## Search of crystals that contain hafnium for a crystal of given band gap

This brief looks among 9 crystals that contain hafnium for one with a band gap of 0.85 eV, with a tolerance of 0.09 eV. Runs use PBE in ABINIT, one candidate at a time. Structures had been relaxed with PBE+D3(BJ) prior to these runs. Known values of the mean atomic mass for the candidates:

| candidate | mean atomic mass (u) |
|---|---|
| ZrHfSeS3 (P3m1) | 74 |
| HfTe2 (CdI2 type) | 145 |
| HfSnS4 (P3m1) | 71 |
| ZrHfI8 (P2) | 128 |
| Hf2BrN2Cl (Pmm2) | 83 |
| Hf2TeS3 (P3m1) | 97 |
| HfSe2 (CdI2 type) | 112 |
| HfS2 (CdI2 type) | 81 |
| ZrHfCl8 (P2) | 55 |

I rely on a trend from earlier results for crystals that contain hafnium: those whose mean atomic mass is higher mostly have a band gap that is smaller. I start with HfSnS4, which gives 1.04 eV. That is too high, so I turn to a crystal with a higher mean atomic mass: HfS2, at 81 u. It gives 0.86 eV. The result is close enough to 0.85 eV. I take this crystal as the answer.